Dependence of the density of Ba2TiSnO6 (Fm-3m) on the biaxial strain in the (001) plane and search for a target value

Runs at different values of the biaxial strain in the (001) plane were performed with PBEsol in VASP in order to bring the density of Ba2TiSnO6 (Fm-3m) to 6.937 g/cm³, within 0.020 g/cm³. Runs are possible at -2.4, -1.2, 0, +1.2 and +2.4 % only, and no other settings were considered.

The search is started at +1.2 %, which yields 6.622 g/cm³. The last value was found to be too low. This points to the side of −1.2 %, because stretching a crystal usually lowers its density, and a value of 6.836 g/cm³ was obtained with that setting.

A straight line through the last two results reaches the target at about −2.3 %. The nearest available setting, −2.4 %, gives 6.943 g/cm³. The target value, 6.937 g/cm³, is thus reached within the tolerance, and the search was stopped.